Which of the crystals that contain zinc has the wanted maximum zone-centre phonon frequency without LO shift

Using PET-OMat-S in UPET, I went through 15 crystals that contain zinc one at a time to find one with a maximum zone-centre phonon frequency without LO shift of 336 cm⁻¹, allowing 20 cm⁻¹.

The table below lists the volume per atom of each candidate, taken from earlier calculations.

| candidate | structure | volume per atom (Å³) |
|---|---|---|
| ZnCu6 | C2/m | 12.11 |
| TiZn3 | Cu3Au type | 15.05 |
| TiZnCO | R3m | 12.74 |
| CaZnGeSe3 | P-6 | 25.49 |
| Zn3As2 | P4_2/nmc | 21.15 |
| ZnFeTe2 | P-3m1 | 20.20 |
| ZnSn5Se5S | Pm | 29.48 |
| MgZnAg2H6 | Fm-3m | 10.29 |
| ZnCd2SnO4 | P3m1 | 16.52 |
| ZnSnTeC | I2_12_12_1 | 22.41 |
| Sr2ZnPdSi6 | Cm | 19.23 |
| MnZnCdSe3 | Imm2 | 26.29 |
| Mg5Zn3Se7S | R3m | 25.19 |
| Sr2ZnOsO6 | P4/mmm | 13.06 |
| ZnCd7Se8 | P3m1 | 29.12 |

I relied on a trend seen in earlier results for crystals that contain zinc: a larger volume per atom mostly came with a lower maximum zone-centre phonon frequency without LO shift.

I started with TiZnCO, which gave 742 cm⁻¹. That was too high, so I took a crystal with a larger volume per atom next: Sr2ZnPdSi6, with a volume per atom of 19.23 Å³. It gave 335 cm⁻¹. With this crystal inside the tolerance, the search was complete after two runs.